At what strain along [010] under uniaxial stress does the density of BaCaCd4Sb4 (P2/m) come to 5.823 g/cm³, to within 0.008 g/cm³? I looked for it with PBE, run in the unnamed code. At the moment the only settings I can compute are 0, +1.5, +3 and +4.5 %.

At 0 %, the first result is 5.878 g/cm³. The current value is too high. The relevant fact here is that stretching a crystal usually lowers its density. Following it, the next setting is +3 %. That run gives 5.803 g/cm³. From the last two runs, a linear estimate gives about +2.2 %. The closest available choice is +1.5 %. The result there is 5.841 g/cm³. The search ends without a match. The results for +1.5 % and +3 % bracket 5.823 g/cm³, and there is no setting between these two. Still, neither is close enough. I would report +1.5 %, which gives 5.841 g/cm³ and is the closer of the two. A linear estimate puts the crossing at about +2.2 %.